At which strain along [001] under uniaxial stress does the band gap of Zn7HgTe7Se (Pm) come to 0.954 eV, to within 0.010 eV? This question is addressed through rSCAN calculations carried out in GPAW. Prior to these calculations, the crystal structures had been relaxed with r2SCAN. Calculations can be carried out only at the following settings: -2, -1, 0, +1 and +2 %.

The initial run was made at 0 % and produced 0.982 eV.

As the value is too high and the direction of the dependence is not yet known, a second run followed at +1 %, with the result 0.933 eV.

No setting meets the tolerance. The neighbouring settings 0 % and +1 % give results on either side of the target of 0.954 eV, but neither lies close enough to it. The closer of the two is +1 %, at 0.933 eV. Linear interpolation between the two results places the target at approximately +0.6 %.